Which of 8 crystals of space group R3m reaches a longitudinal speed of sound of 6.03 km/s within 0.08 km/s? I address this with Tersoff calculations in LAMMPS, one candidate after another. Earlier calculations give the mean nearest-neighbour distance for each candidate, as summarised below.

```
candidate	mean nearest-neighbour distance (Å)
Si7Ge3	2.369
Si13Ge	2.354
Si3Ge7	2.405
SiGe9	2.433
Si11Ge3	2.364
Si9Ge5	2.378
Si5Ge9	2.402
Si9Ge	2.356
```

Earlier results for crystals of space group R3m show that those with a larger mean nearest-neighbour distance mostly have a lower longitudinal speed of sound. I use this trend to guide the choice of the next candidate.

Si9Ge5 is calculated first and gives 6.83 km/s. The value lies above the target, so I select Si5Ge9, with a larger mean nearest-neighbour distance of 2.402 Å. I find 6.04 km/s. This crystal matches the target of 6.03 km/s within the tolerance, so it is the one I was looking for. The search took two runs.